### Thickness of a film with (111) faces as a control on the band gap of CaF2 (fluorite)

Calculations with PBE in GPAW serve to locate the thickness of a film with (111) faces at which CaF2 (fluorite) reaches a band gap of 6.627 eV, within 0.007 eV. Runs are possible at 6.4, 9.6, 12.7 and 15.9 Å only, so the answer has to be one of these settings.

With the setting at 15.9 Å, the first result is 6.652 eV. A value above the target came from the very first run, which used an extreme setting. Only the settings on the opposite side are left, and 9.6 Å is tried next, giving 6.584 eV.

Next comes 12.7 Å, lying between 9.6 Å and 15.9 Å, whose results enclose the target. It gives 6.626 eV. This is within the tolerance, and the search ends after three runs.